Using MACE-MPA-0 in MACE 0.3.16, we search for the share of Ge replaced by Cr at which the lattice parameter a of GeTe (R3m) lies within 0.001 Å of 4.212 Å. Runs are available only at 0, 3.7, 6.25 and 12.5 %, and no intermediate settings may be used.

The first run, at 12.5 %, gives 4.203 Å. The first run sat at the very edge of the available settings, and its value came out too low. That leaves only one direction in which to move, so the next run uses 6.25 %. The result is 4.212 Å. This falls within the tolerance, and with it the search ends after two runs in all.